We search 10 crystals of four elements for a formation energy of −2.3465 eV/atom, within 0.0900 eV/atom, with one LDA calculation in CP2K per candidate.

Previously calculated mean nearest-neighbour distances of the candidates are given in the table below.

```
candidate,structure,mean nearest-neighbour distance (Å)
GeSnBi2Te5,R3m,2.9886
Sb4TeSe3S2,Pm,2.7649
Al5GaAsP5,Pmm2,2.3549
SnSb2Te2Se2,R-3m,2.9416
Al2GaIn2P5,Imm2,2.3797
ZnAl2SiAs4,I-42m,2.3830
CoNiSi2Ge2,R-3m,2.3161
Y2GaInS6,P-6m2,2.4885
AlGa4In3Sb8,Pm,2.6581
Sc3Ti2N3O4,I-4m2,1.9543
```

Since earlier results for crystals of four elements show that a larger mean nearest-neighbour distance mostly goes with a higher formation energy, the choice follows this trend.

1. The search begins with SnSb2Te2Se2, with a formation energy of −0.1213 eV/atom.
2. Being too high, the result calls for a smaller mean nearest-neighbour distance. Sc3Ti2N3O4, with 1.9543 Å, gives −2.5825 eV/atom.
3. Being too low, the result calls for a larger mean nearest-neighbour distance. CoNiSi2Ge2, with 2.3161 Å, gives −0.2970 eV/atom.

Based on the results so far and the search rule, the wanted crystal should have a mean nearest-neighbour distance between 1.9543 Å and 2.3161 Å, but none of the untried candidates falls in this range. The closest result was that of Sc3Ti2N3O4, −2.5825 eV/atom.